# Searching films with (100) faces for one with a wanted net spin moment per atom

You wanted to know which of the 9 films with (100) faces has a net spin moment per atom of 1.04 μB, within 0.03 μB. Since the net spin moment per atom has to be calculated for one candidate at a time, I ran them one after another with PBE in VASP. Earlier calculations give the density of states near the Fermi level for every candidate, and I have collected these in the following table.

```
candidate         crystal structure                     film  DOS within 0.2 eV of the Fermi level (states/eV per atom)
TiNbO4(100)                   I-4m2                    7.8 Å                                                      0.225
Co3Ni2RhIr2(100)                  –  10 Å, Rh at the surface                                                      1.321
Ni5Ag2(100)                    C2/m                    5.1 Å                                                      1.228
Al2GaCo3(100)                     –   8 Å, Ga at the surface                                                      1.050
FeRh2Sb(100)                 I4/mmm                    8.1 Å                                                      0.828
AlCo(100)                      Pmmn                    9.4 Å                                                      0.983
La2NiS4(100)                 I4/mmm                    9.4 Å                                                      0.478
FeCoB2(100)                  Pmn2_1                    4.5 Å                                                      0.650
NbCr3C4(100)                   C2/m                    9.6 Å                                                      0.674
```

For films with (100) faces, earlier results show the density of states near the Fermi level and net spin moment per atom mostly rise together: where the density of states near the Fermi level is higher, the net spin moment per atom is mostly larger as well. That guided the choice. I started with Ni5Ag2(100), whose net spin moment per atom came out at 0.44 μB. Being too low, the result pointed to a crystal with a higher density of states near the Fermi level. That was Co3Ni2RhIr2(100), at 1.321 states/eV per atom, with a result of 1.05 μB. That matches 1.04 μB, so this crystal is the one the search was after.